# Looking through crystals of three elements for the right Debye temperature

To find which of 11 crystals of three elements has a Debye temperature within 20.0 K of 196.6 K, I calculated the candidates in turn with SevenNet-0, using SevenNet. The table below gives the mean atomic mass of each candidate, known before the search.

```
candidate         structure  mean atomic mass (u)
Zn2SeS                 R-3m                    60
CsTlBr3    cubic perovskite                   115
CoNi2Pt                Pmmm                    93
Mg3N2O8              P2_1/c                    18
ZnSn3Te4              Pm-3m                   116
In5As2P3              I-4m2                    82
GdScTe2                R-3m                   114
NbCrC2                 R-3m                    42
In6AsP5                C222                    77
Co4Rh3Ru5                C2                    87
TiNb3Ru4             P4/mmm                    91
```

From what we already know about crystals of three elements, a lower Debye temperature usually comes with a higher mean atomic mass. That guided the next pick.

I began with Zn2SeS and found a Debye temperature of 292.8 K.

Too high. Next I took In5As2P3, whose mean atomic mass is higher (82 u), and got 245.7 K.

The last two points, on a straight line, suggest a mean atomic mass of about 105 u. Among those left, GdScTe2 is nearest with 114 u. It came out at 202.1 K.

That makes this the crystal I was after, matching 196.6 K closely enough.